Finding the biaxial strain in the (100) plane that gives Ga3InO6 (Cm) a target band gap

You vary the biaxial strain in the (100) plane for Ga3InO6 (Cm) until its band gap comes to 1.640 eV within 0.003 eV. The calculations run in VASP with PBEsol. Only the settings -2.4, -1.6, -0.8 and 0 % are available for runs.

Run one uses 0 % and returns 1.633 eV. Since the first run sits at an end of the available range and falls short of the target, the search continues on the one side that is left. The next run uses −1.6 % and gives 1.659 eV.

A linear estimate from the last two runs points to about −0.43 %. You take the closest setting, −0.8 %, and get 1.640 eV. That meets the target within the tolerance. The search ends here, after three runs.